Which of 9 films that contain zinc has an ionisation energy of 7.1 eV, to within 0.1 eV? To answer this, candidates are calculated one after another with AM05, using SIESTA 5.4.2. The geometries were not relaxed in the present calculations. They had been relaxed earlier with PBEsol. The band gap of each candidate is known from earlier calculations and is listed below.

```
candidate          crystal structure                    film  band gap (eV)
ZnSiN2(100)                   Pna2_1                  10.5 Å            2.2
MgZn2S3(100)                   I-4m2                   5.8 Å            2.7
Sr2Zn2BiAsF2(100)                  –  8 Å, Bi at the surface            0.2
Zn2GeSn2O8(100)                 C2/m                  15.6 Å            1.8
ScZn2Te3H(11-20)               P-6m2                   9.7 Å            0.6
SrZn2Sb2(11-20)                P-3m1                   9.0 Å            0.9
ZnCdSe2(11-20)                   R3m                  10.3 Å            1.7
Sr2Zn2SbAsF2(100)                  –  8 Å, Sb at the surface            0.7
Sr2Zn2AsPF2(100)                   –   8 Å, P at the surface            1.5
```

Earlier results for films that contain zinc show that those with a larger band gap mostly have a higher ionisation energy, and this guides the choice of candidates. The first candidate is ScZn2Te3H(11-20), whose ionisation energy comes out as 4.7 eV. As the value is too low, the search moved to a larger band gap, taking Zn2GeSn2O8(100) (1.8 eV). The outcome was 7.1 eV. As this agrees with the target of 7.1 eV, the crystal in question is the one sought, found after two runs.